Fermi velocity of WN (WC type) as a function of biaxial strain in the (0001) plane

r2SCAN calculations with GPAW 26.7.0 locate the biaxial strain in the (0001) plane giving WN (WC type) a Fermi velocity of 7.00 ×10⁵ m/s (tolerance 0.02 ×10⁵ m/s). Structures were relaxed beforehand with PBE. The accessible settings are restricted to 0, +1, +2 and +3 %.

The first run, at 0 %, gives 7.11 ×10⁵ m/s. The opening run at an extreme setting came out too high, which leaves settings on one side only. At +1 %, the value is 7.05 ×10⁵ m/s. A straight line through the last two runs reaches the target at about +1.8 %. The nearest available setting, +2 %, gives 6.97 ×10⁵ m/s. The search ends without a match. The target of 7.00 ×10⁵ m/s falls between the results for +1 % and +2 %, adjacent settings, yet neither is within tolerance. The nearest is +2 % (6.97 ×10⁵ m/s). Interpolating linearly, the target would be reached at about +1.6 %.